Strain along [110] under uniaxial stress as a control on the volume per atom of PbS (rock salt)

The task: find the strain along [110] under uniaxial stress at which PbS (rock salt) has a volume per atom of 28.00 Å³, within 0.01 Å³. We calculate with optB88-vdW in CP2K. We treat the settings as a discrete list: -0.5, 0, +0.5 and +1 %. A run at any value outside this list is not possible.

At +0.5 %, our first run yields 28.11 Å³. So far the result is too high. We know that stretching a crystal usually gives it more volume. This points us to -0.5 %, and the run there gives 28.00 Å³. With this value inside the tolerance, the search is complete after two runs.